Matching a required surface energy within films with (11-20) faces

For 14 films with (11-20) faces, the surface energy is computed one by one with EAM using LAMMPS, until a value of 1.40 J/m² within 0.07 J/m² is found.

The mean nearest-neighbour distance of each candidate is known from earlier calculations and is listed in the following table.

| candidate | crystal structure | film | mean nearest-neighbour distance (Å) |
|---|---|---|---|
| Ag6Au(11-20) | R-3 | 11.4 Å | 2.80 |
| Re(11-20) | hcp | 9.6 Å | 2.69 |
| ZrAl(11-20) | WC type | 6.1 Å | 2.95 |
| AuPd(11-20) | R-3m | 7.2 Å | 2.70 |
| Ru(11-20) | hcp | 5.4 Å | 2.65 |
| Ni(11-20) | hcp | 4.9 Å | 2.45 |
| AlAg(11-20) | R-3m | 10.4 Å | 2.79 |
| CuAg(11-20) | P3m1 | 6.9 Å | 2.56 |
| TiAl(11-20) | WC type | 10.1 Å | 2.78 |
| Ag3Pd(11-20) | P-6m2 | 5.6 Å | 2.72 |
| Al4NiCu2(11-20) | R3m | 4.1 Å | 2.58 |
| NiCu(11-20) | R-3m | 8.7 Å | 2.49 |
| Co2NiPd(11-20) | R-3m | 5.1 Å | 2.47 |
| AuPt(11-20) | WC type | 7.0 Å | 2.66 |

For films with (11-20) faces, a lower surface energy has mostly been found together with a larger mean nearest-neighbour distance in earlier results, and candidates are chosen on this basis.

The search is begun with Ag3Pd(11-20), for which 1.20 J/m² is obtained.

The value falls short of the target. Next, Re(11-20) is chosen for its smaller mean nearest-neighbour distance (2.69 Å), and 2.94 J/m² is obtained.

By a straight line through the last two points, the target lies near a mean nearest-neighbour distance of 2.72 Å. AuPd(11-20), with 2.70 Å, comes closest and gives 1.43 J/m².

This crystal is accordingly taken as the one that was looked for, and no further crystals are examined.